**Finding the thickness of a film with (10-10) faces that gives AlCu (R-3m) a chosen work function**

The question is which thickness of a film with (10-10) faces brings the work function of AlCu (R-3m) to 4.35 eV, within 0.01 eV. Calculations with PBEsol in VASP 6.6.1 answer it. The available settings are 4, 4.8, 5.6 and 6.4 Å. No others can be run.

At 4.8 Å, the first result is 4.48 eV. The value is too high, and one run gives no direction. So the next run is at 4 Å. It gives 4.52 eV. Wrong direction. The next setting, 5.6 Å, lies on the other side. It yields 4.44 eV. The direction was right, the step too short. So the search continues to 6.4 Å. The result is 4.36 eV. The value falls inside the tolerance. The search took four runs in all.